Among 10 crystals of space group Pm that contain arsenic, which one reaches a bulk modulus of 49.8 GPa, within 0.7 GPa? We calculate the bulk modulus with r2SCAN in the unnamed plane-wave code, candidate by candidate.

For each candidate, earlier calculations provide the formation energy. These values are collected below.

| candidate | formation energy (eV/atom) |
|---|---|
| In4As3P | -0.3748 |
| Al4As3P | -0.6500 |
| In4SbAsP2 | -0.3000 |
| Al2In2As3P | -0.5021 |
| AlInBiAs | -0.2110 |
| Al2In2SbAs3 | -0.4185 |
| Ga4SbAsP2 | -0.3661 |
| Al4SbAsP2 | -0.5334 |
| Li6AsPO8 | -2.3375 |
| Al2In2BiAs3 | -0.3461 |

Earlier results for crystals of space group Pm that contain arsenic show a trend. Those with a higher formation energy mostly have a lower bulk modulus. We use this to guide the choice.

Starting with Al2In2SbAs3, we obtain 61.1 GPa. We are above the target. We pick a crystal with a higher formation energy. That is AlInBiAs, with -0.2110 eV/atom, and it gives 50.2 GPa. This is the crystal we wanted. No further candidates are needed.